### Screening crystals of space group Cmmm by density of states near the Fermi level

Among 12 crystals of space group Cmmm, I looked for one with a density of states near the Fermi level of 0.96 states/eV per atom, within 0.05 states/eV per atom, calculating one at a time with WC in Quantum ESPRESSO 7.5. These calculations start from structures that had already been relaxed with PBEsol. For guidance I had the mean atomic mass of all candidates already, as in this table.

```
candidate  mean atomic mass (u)
CuIr                        128
Al4Ni3Ag                     49
Ni3Pt                        93
Fe2PdPt                     103
Cr2AlB2                      31
Zn4Ni3Ag                     68
Fe2NiPt                      91
Fe2CoPt                      91
CoCu                         61
Al4RuMo                      51
Al2CoNi                      43
Ni3Pd                        71
```

Earlier results for crystals of space group Cmmm show that those with a higher mean atomic mass mostly have a higher density of states near the Fermi level as well, so I used that to guide the choice.

First up was Ni3Pd, with a result of 1.64 states/eV per atom. To bring the value down, I chose Al2CoNi, with a lower mean atomic mass of 43 u, and it gave 0.63 states/eV per atom. Going by a straight line through the last two results, a mean atomic mass of about 52 u should hit the target. That made Al4RuMo, with 51 u, the next choice, and it gave 0.90 states/eV per atom. The value was below the target. Going to a higher mean atomic mass meant CoCu, at 61 u, which gave 0.97 states/eV per atom. Since this is within the tolerance, this crystal is the answer, found after four runs.